**Which of the films that contain nitrogen has the ionisation energy we need**

Goal: find, among 11 films that contain nitrogen, a crystal whose ionisation energy is 3.9 eV give or take 0.1 eV. Method: r2SCAN, code: unnamed code, one crystal per run. For each candidate, the mean nearest-neighbour distance is known from earlier calculations and is given in the following table.

| candidate | crystal structure | film | mean nearest-neighbour distance (Å) |
|---|---|---|---|
| AlGa3P2N2(010) | Cm | 3.5 Å | 1.9474 |
| Hf2CN4(10-11) | P-3m1 | 11.3 Å | 1.7103 |
| AlGa3PN3(010) | Cm | 6.7 Å | 1.9170 |
| YGaIn2N4(010) | Cm | 5.4 Å | 2.0110 |
| Sc4InN5(110) | I4/mmm | 6.8 Å | 2.2059 |
| Cd2Ge2As3N(110) | – | 8 Å, N at the surface | 2.2102 |
| YSc3In3Bi2N9(010) | – | 7 Å, Bi at the surface | 2.2707 |
| Y2ScGaN4(010) | Cm | 8.1 Å | 2.0632 |
| Sr2NF(001) | Fd-3m | 10.6 Å | 2.5437 |
| GaInAsN(11-20) | – | 7 Å, As at the surface | 2.1602 |
| Sr10N5Cl2F3(001) | – | 13 Å, Cl at the surface | 2.5722 |

For films that contain nitrogen, earlier results show an ionisation energy that is mostly lower where the mean nearest-neighbour distance is larger. We let this guide which candidate to try. We begin with YGaIn2N4(010) and obtain 4.6 eV. That is too high, so next we take a crystal with a larger mean nearest-neighbour distance: GaInAsN(11-20), whose mean nearest-neighbour distance is 2.1602 Å. It gives 4.8 eV. The value for GaInAsN(11-20) moved the wrong way, which shows that the mean nearest-neighbour distance is not the whole story. We keep going. To bring the value down we choose a larger mean nearest-neighbour distance: Cd2Ge2As3N(110) has 2.2102 Å and gives 5.1 eV. The result for Cd2Ge2As3N(110) moved away from the target, against the rule of thumb, so the mean nearest-neighbour distance is not all that counts. We carry on with the search. To bring the value down we choose a larger mean nearest-neighbour distance: Sr2NF(001) has 2.5437 Å and gives 2.5 eV. A straight line through the last two results puts the target at a mean nearest-neighbour distance of about 2.3641 Å. Of the candidates left, YSc3In3Bi2N9(010) comes nearest (2.2707 Å), and it gives 3.8 eV. This is within the tolerance, so the search ends with this crystal after five runs.